Finding the biaxial strain in the (001) plane that gives Na2S (antifluorite) a chosen density

What biaxial strain in the (001) plane gives Na2S (antifluorite) a density of 1.948 g/cm³, within 0.005 g/cm³? LDA calculations in SIESTA 5.4.2 provide the answer. The choice is limited to -2, -1, 0, +1 and +2 %, since runs are possible only there.

A first run at 0 % yields 1.964 g/cm³. So far the result is too high, and stretching a crystal usually lowers its density. The search therefore continues with +2 %, giving 1.912 g/cm³.

A straight line through the last two runs reaches the target at about +0.6 %. The nearest available setting, +1 %, gives 1.938 g/cm³. The search ends without a match. Settings 0 % and +1 % are neighbours whose results enclose 1.948 g/cm³, yet both miss the tolerance. The best available is +1 % (1.938 g/cm³), and interpolating between the two gives about +0.6 %.